The task is to find which of 11 crystals of space group Cmc2_1 has a mean nearest-neighbour distance of 2.6895 Å, within 0.0400 Å. The mean nearest-neighbour distance is calculated for one candidate at a time, with rev-vdW-DF2 in VASP 6.6.1. Each candidate's mean atomic mass is given in the following table.

```
candidate,mean atomic mass (u)
IF3,46
GaInS3,56
ScHO2,19
AsP,53
BrF3,34
SbAs,98
ClF3,23
GePbO2,78
SiTe,78
Ge4TeSe3,82
Sn2SbS2Cl3,66
```

The candidates are crystals of space group Cmc2_1. For such crystals of space group Cmc2_1, earlier results link a higher mean atomic mass with a larger mean nearest-neighbour distance in most cases. The choice relies on this link.

1. The first candidate is AsP. Its mean nearest-neighbour distance comes out at 2.3937 Å.
2. Too low. The next pick is Sn2SbS2Cl3, whose mean atomic mass is higher, at 66 u. The result is 2.6440 Å.
3. That is too low. The next candidate has a higher mean atomic mass. It is SiTe, with a mean atomic mass of 78 u. It gives 2.4704 Å.
4. Against the rule of thumb, SiTe moved the value away from the target. The mean atomic mass does not settle everything. The search carries on. As the result lies below the target, SbAs is chosen next for its higher mean atomic mass of 98 u. It yields 2.7028 Å.

This is the crystal sought. The search is complete.